The question is at which pressure the lattice parameter b of TaSiSnC (Pmm2) reaches 3.0439 Å. A tolerance of 0.0100 Å is allowed. Calculations with PET-OMat-S in UPET answer it. The search is limited to the settings 0, 5, 10 and 20 GPa.

A run at 0 GPa comes first. It returns 3.1260 Å. The value so far is too high. We know that pressure usually shortens the lattice parameters. The next setting is therefore 5 GPa. It gives 3.0640 Å. The value moved toward the target but fell short of it. We go further, to 10 GPa. The result is 3.0068 Å. The settings 5 GPa and 10 GPa are neighbours. The target 3.0439 Å lies between their results. Neither result is within the tolerance. The closest is 5 GPa, with 3.0640 Å. A straight line between the two results reaches the target at about 6.8 GPa.